From 12 crystals that contain tin, a crystal with a volume per atom of 15.9 Å³, within 0.5 Å³, was sought. Each candidate was calculated individually with SevenNet-l3i5+D3(BJ) in SevenNet. The mean atomic mass was already known for every candidate and is listed below.

| candidate | structure | mean atomic mass (u) |
|---|---|---|
| ZnSnO3 | R-3 | 46 |
| Sn4SeS7 | Cm | 65 |
| PtSn2Se5S | Cm | 95 |
| SrSnBi2O6 | R32 | 72 |
| Ge3Sn3N8 | Pm | 49 |
| MgSnO2 | I4mm | 44 |
| MgSnO2 | P4mm | 44 |
| Si2GeSnO8 | Pm | 31 |
| CeCuSnH | P-3m1 | 81 |
| SrCaTiSnO6 | P4mm | 39 |
| Ge3SnO8 | C2/m | 39 |
| Si5SnC6 | P3m1 | 28 |

Candidates were selected using the trend found earlier for crystals that contain tin: a higher mean atomic mass mostly came with a larger volume per atom.

1. The first candidate was Si5SnC6, for which the volume per atom came out as 11.2 Å³.
2. As the last result was too low, the search moved to a higher mean atomic mass and took Ge3Sn3N8 (49 u), giving 14.6 Å³.
3. From the last two results, a straight line indicated a mean atomic mass of about 57 u. Of the crystals not yet calculated, Sn4SeS7 (65 u) was closest and gave 23.1 Å³.

No further candidate was calculated. Taken together, the results and the search rule indicated mean atomic mass between 49 u and 65 u for the wanted crystal, yet no untried candidate had a value there. Of all the results, that of Ge3Sn3N8 came closest, with 14.6 Å³.